**A search over films that contain aluminium for a chosen ionisation energy**

Our goal is a crystal with an ionisation energy of 5.68 eV, within 0.04 eV, among 8 films that contain aluminium. With PBE in GPAW 26.7.0, we calculate one candidate at a time until we find one. The structures entering these calculations come from an earlier relaxation with PBEsol. Earlier calculations already give the band gap for each candidate, as listed in the following table.

```
candidate       crystal structure    film  band gap (eV)
InAlN2(11-20)                 R3m   6.6 Å           1.06
Al3GaP4(010)                   Cm   3.9 Å           2.16
AlBN2(010)                 Pmc2_1   5.0 Å           1.94
AlSb(110)             zinc blende  19.6 Å           0.62
AlGaSbP(11-20)               P3m1   6.1 Å           0.44
AlIn5As6(010)                  Cm  12.8 Å           0.84
Al3AsP2(010)                 Imm2  17.6 Å           0.96
ScAlO3(11-20)                 R3c  10.1 Å           3.86
```

Among films that contain aluminium, earlier results show that the ionisation energy is mostly higher when the band gap is larger, which gives us a sensible order in which to test the candidates. As a first candidate we take AlSb(110), which gives 4.82 eV. That falls short of the target, so we move to Al3GaP4(010), which has a larger band gap of 2.16 eV. The calculation gives 5.94 eV. A straight line through the last two results puts the target at a band gap of about 1.80 eV. Nearest remaining: AlBN2(010) (1.94 eV), which gives 5.16 eV. The results collected so far, read together with the rule behind the search, place the band gap of the wanted crystal between 1.94 eV and 2.16 eV. Since no candidate that remains untried has a band gap in that interval, the search stops here. The nearest value came from Al3GaP4(010), which gave 5.94 eV.